## Mean nearest-neighbour distance target across crystals of space group R-3m

Goal: among 12 crystals of space group R-3m, find one with a mean nearest-neighbour distance of 2.97 Å, within 0.05 Å. Mean nearest-neighbour distance is calculated one candidate at a time with rVV10 in the unnamed code. Known mean atomic mass for each candidate:

```
candidate,mean atomic mass (u)
Bi2Se3,131.0
Ge4Te3Se,94.0
Sb2Te3,125.3
Nb2Si4C5,32.6
TiS2,37.3
Sc2Te2Se,84.8
AlSiS,29.0
GeBi2Te4,143.0
GeSnSb4Te8,121.4
Bi8Te9,165.9
Bi2Te2S,141.0
C,12.0
```

The choice follows a trend seen before in crystals of space group R-3m. A higher mean atomic mass there mostly means a larger mean nearest-neighbour distance.

The first crystal calculated is GeBi2Te4, with a mean nearest-neighbour distance of 3.09 Å.

This is too high, so a crystal with a lower mean atomic mass comes next: Bi2Se3, whose mean atomic mass is 131.0 u. It gives 2.96 Å.

This crystal is the one the search was looking for.